Searching films that contain cadmium for a given ionisation energy

Which of these 13 films that contain cadmium has an ionisation energy of 6.076 eV, within 0.070 eV? Each candidate is calculated in turn, with r2SCAN in the unnamed code.

The table lists the band gap of each candidate. The values come from earlier calculations.

```
candidate           crystal structure                   film  band gap (eV)
Zn3CdS4(11-20)                      –  8 Å, S at the surface          2.775
NaCdSb(010)                      Pnma                  4.7 Å          0.899
CdPb4Te5(110)                    I4/m                 14.2 Å          0.919
GaCdSbSe(11-20)                   R3m                  6.5 Å          1.168
HfCdO3(11-20)                     R3c                  8.3 Å          2.708
CdHClO(11-20)                  P6_3mc                  7.3 Å          3.602
Mg2CdSeS2(010)                 Cmc2_1                 10.7 Å          2.915
Zn2Cd3Te3S2(11-20)                R3m                  6.4 Å          2.063
Cd2SeS(110)                     I-42d                  4.2 Å          2.389
ZnCdSeS(11-20)                    R3m                 10.0 Å          1.976
Zn2Cd2SeS3(11-20)                 R3m                  6.0 Å          2.289
Mg2Cd3Te3Se2(010)                  Cm                  6.7 Å          2.313
In4CdSb4S(11-20)                  R3m                  9.1 Å          1.213
```

Earlier results for films that contain cadmium show a trend. Those with a larger band gap mostly have a higher ionisation energy. This guides the choice.

The first candidate is Mg2CdSeS2(010). Its ionisation energy comes out at 6.405 eV.

The result is above the target. So the next pick is HfCdO3(11-20), with a smaller band gap of 2.708 eV. It gives 6.510 eV.

HfCdO3(11-20) breaks the rule of thumb. Its result lies further from the target. Other factors besides the band gap matter. The search continues. Since the result is too high, the next candidate has a smaller band gap. This is Zn2Cd2SeS3(11-20), with 2.289 eV. Its result: 6.072 eV.

That is close enough to 6.076 eV. This crystal is the answer.